## Pressure needed for a chosen mean nearest-neighbour distance in BaLaSn2O6 (R32)

Which pressure brings the mean nearest-neighbour distance of BaLaSn2O6 (R32) to 2.222 Å? We accept results within 0.003 Å. Each run is done with VASP 6.6.1 at the PBE level. The list of possible settings is fixed: 0, 3, 6 and 12 GPa. Runs at other settings are not possible.

At 0 GPa, the first calculation gives 2.237 Å. The search stands at a value that is too high. It is known that pressure usually brings the atoms closer together. Following that, the next setting is 6 GPa. It gives 2.207 Å. A straight line through the last two points hits the target near 3.0 GPa. Running at 3 GPa, the closest setting, gives 2.221 Å. The result falls within the tolerance. The search is done, with three runs in total.